# Screening crystals of space group Cm for a given effective electron mass

Which of 10 crystals of space group Cm has an effective electron mass of 0.27 mₑ, within 0.05 mₑ? We answer this by calculating the effective electron mass of one candidate after another with PBE in CP2K. The geometries entering these calculations had been relaxed with r2SCAN. Values of minimum direct gap for all candidates, known from earlier calculations, are collected in the table below.

| candidate | minimum direct gap (eV) |
|---|---|
| Y2HfSiO7 | 4.9 |
| LaAl2Bi5O12 | 2.7 |
| Ti2SnPb3O9 | 2.5 |
| Al3Ga3Sb4As2 | 0.4 |
| Al5In2As6P | 1.2 |
| Ge4SnTe4Se | 0.5 |
| Y2ZrSiO7 | 4.9 |
| Y2TiSiO7 | 4.4 |
| Al2Ga3InN6 | 1.9 |
| ZrHf2TiO8 | 3.1 |

Among crystals of space group Cm, a larger minimum direct gap mostly goes with a larger effective electron mass, according to earlier results. The search uses this trend.

1. Y2ZrSiO7 is calculated first and gives an effective electron mass of 0.51 mₑ.
2. This is above the target, so a crystal with a smaller minimum direct gap is next: Y2TiSiO7, with 4.4 eV. It gives 2.81 mₑ.
3. The value for Y2TiSiO7 lies further from the target than expected from the minimum direct gap. This shows that the minimum direct gap is not all that counts. The search proceeds. Being above the target, the result calls for a smaller minimum direct gap. The next candidate, Al3Ga3Sb4As2 at 0.4 eV, gives 0.10 mₑ.
4. Linear estimation from the last two results points to a minimum direct gap of about 0.7 eV. We take Ge4SnTe4Se, whose minimum direct gap of 0.5 eV is the closest available, and obtain 0.25 mₑ.

This crystal meets the target, and no further candidates are examined.